Calculations with rev-vdW-DF2 in Quantum ESPRESSO determine the pressure at which the change in volume per atom of W4TeSe4S3 (P3m1) comes to −3.1 %, within 0.1 %. Runs are available only at 0.5, 1, 1.5 and 2 GPa.

The search starts at 0.5 GPa, which gives −1.2 %.
With the extreme setting, the first result was too high. The search therefore continued on the one remaining side with 1.5 GPa, which gave −3.1 %.
The target of −3.1 % is met within the tolerance, and the search is complete.